Finding which of the 11 crystals that contain lead has a band gap of 2.17 eV, within 0.10 eV, meant calculating the candidates one after the other, which I did with PBE0 in VASP 6.6.1. The crystal structures themselves had been relaxed beforehand with PBEsol.

The mean atomic mass, which did not need calculating, is given for each candidate in the table below.

| candidate | mean atomic mass (u) |
|---|---|
| Cd2PbSeS2 (P3m1) | 95.85 |
| HfTiPb2O6 (Amm2) | 73.68 |
| Ti2SiPb3O9 (P4/mmm) | 59.29 |
| Pb2TeSe (C2/m) | 155.24 |
| ZrTiPb2O6 (I4mm) | 64.95 |
| CsAgPb2I6 (P4/mmm) | 141.66 |
| PbTiO3 (Amm2) | 60.61 |
| SnPb3Te4 (Cmmm) | 156.34 |
| Mg4SiPbO8 (F-43m) | 32.89 |
| ZrTiPb2O6 (R3m) | 64.95 |
| LuNbPb2O6 (Fm-3m) | 77.83 |

In earlier results for crystals that contain lead, the ones with a higher mean atomic mass mostly have a smaller band gap, so I picked candidates with that in mind.

I started with HfTiPb2O6, whose band gap came out at 4.10 eV. Being too high, the result pointed to a crystal with a higher mean atomic mass. That was Pb2TeSe, at 155.24 u, with a result of 1.33 eV. From a straight line through the last two results I estimated a mean atomic mass of about 130.51 u, and CsAgPb2I6, at 141.66 u, was the closest one still untried. Its result was 2.15 eV. This is therefore the crystal the search was meant to find, reached after three runs.